Finding the strain along [001] under uniaxial stress that gives Cu2ZnSnS4 (I-42m) a chosen transverse strain

Let's find the strain along [001] under uniaxial stress at which the transverse strain of Cu2ZnSnS4 (I-42m) hits -0.579 %, within 0.060 %. We use VASP with r2SCAN for each run. The list of possible settings is short: -1.6, -0.8, +0.8 and +1.6 %. Nothing outside that list can be run.

A first run at -0.8 % gives 0.300 %.

The result is too high. It helps to recall that a crystal that is stretched in one direction usually shrinks across it. Following that, we try +1.6 %, which gives -0.595 %.

This is close enough to -0.579 %, and we can stop after two runs.

If we interpolate between the runs, we would hit exactly -0.579 % at about +1.557 %.